For Co2NiPtSi4 (Pm), the pressure was sought at which the volume per atom equalled 12.48 Å³ to within 0.02 Å³. All runs used PBE in VASP. The available runs covered 0, 1.5, 3, 4.5 and 6 GPa, and nothing in between or beyond.

The first run, at 3 GPa, gave 12.57 Å³. It was known that pressure lowers the volume per atom. As the current value was too high, the search moved to 6 GPa, which gave 12.39 Å³.

A linear estimate from the last two results put the target at about 4.5 GPa. The run was made at 4.5 GPa, the closest setting, and gave 12.48 Å³. The tolerance was met, and the search ended here.